# Finding the biaxial strain in the (0001) plane at which HfTa2Nb2C5 (R-3m) reaches a target mean nearest-neighbour distance

The mean nearest-neighbour distance of HfTa2Nb2C5 (R-3m) should come to 2.222 Å, within 0.003 Å. Calculations in Quantum ESPRESSO with PBE show at which biaxial strain in the (0001) plane this happens. Runs are possible only at -4.5, -3, -1.5 and 0 %.

We start at -3 % and get 2.217 Å. With the value too low, the search turns to -1.5 %, because stretching a crystal usually moves its atoms apart. The run gives 2.230 Å. The search ends without a match. The target of 2.222 Å lies between the results for -3 % and -1.5 %, two neighbouring settings, yet both miss by more than the tolerance. -3 % comes closest and gives 2.217 Å. Linear interpolation puts the target at about -2.4 %.